The question is which biaxial strain in the (0001) plane gives HfSe2 (CdI2 type) a minimum optical phonon frequency of 133.6 cm⁻¹, with a tolerance of 0.8 cm⁻¹. MACE-MPA-0+D3(BJ) calculations in MACE 0.3.16 settle it. Runs are restricted to -4.5, -3, -1.5 and 0 %, and the search is confined to these settings.

The first run, at 0 %, gives 121.6 cm⁻¹. The first run used the setting at one end of the range, and its result was too low. Only settings on one side remain, so the next run used -1.5 %, which gave 127.7 cm⁻¹. A linear estimate puts the target at roughly -3.0 %, so the next run is at -3 %, the closest setting. It gives 133.3 cm⁻¹. Since the result is within the tolerance, the search ends.

The following table gathers these runs in the order in which they were made.

| strain (%) | min. optical phonon at Γ (cm⁻¹) |
|---|---|
| 0 | 121.6 |
| -1.5 | 127.7 |
| -3 | 133.3 |